How we picked a crystal by its minimum direct gap from crystals of space group P3m1

The question was which of 13 crystals of space group P3m1 had a minimum direct gap of 1.84 eV, within 0.09 eV. We calculated the minimum direct gap one candidate at a time, with PBEsol in SIESTA. Earlier calculations had already given us the mean nearest-neighbour distance of all the candidates. They are listed here.

| candidate | mean nearest-neighbour distance (Å) |
|---|---|
| ZnHg2S3 | 2.42 |
| ScCuS2 | 2.33 |
| MgZn3Se2S2 | 2.38 |
| ScInO3 | 2.12 |
| Zn2Pb2SeS3 | 2.52 |
| MgZn5S6 | 2.34 |
| ZrSi2GeO8 | 1.69 |
| YAl4GaN6 | 1.93 |
| CdHgS2 | 2.52 |
| MgZn5Te6 | 2.66 |
| HgPbSe2 | 2.74 |
| AlGaInN3 | 1.96 |
| MgZn5Se6 | 2.47 |

Earlier results for crystals of space group P3m1 showed that those with a larger mean nearest-neighbour distance mostly had a smaller minimum direct gap. We used that to guide the choice.

1. The search began with MgZn5S6, at 2.35 eV.
2. That was too high, so the next crystal had a larger mean nearest-neighbour distance. It was MgZn5Se6, with 2.47 Å, and it gave 1.46 eV.
3. Joining the last two results with a straight line, we put the target at a mean nearest-neighbour distance of roughly 2.41 Å. We took ZnHg2S3, the closest one left at 2.42 Å, and got 0.22 eV.
4. For ZnHg2S3 the value went the wrong way, which showed that mean nearest-neighbour distance did not tell the whole story. The search continued. To bring the value up, the next pick had a smaller mean nearest-neighbour distance. It was MgZn3Se2S2, whose mean nearest-neighbour distance was 2.38 Å, and the result was 1.79 eV.

That matched the target of 1.84 eV, and the search ended after four runs.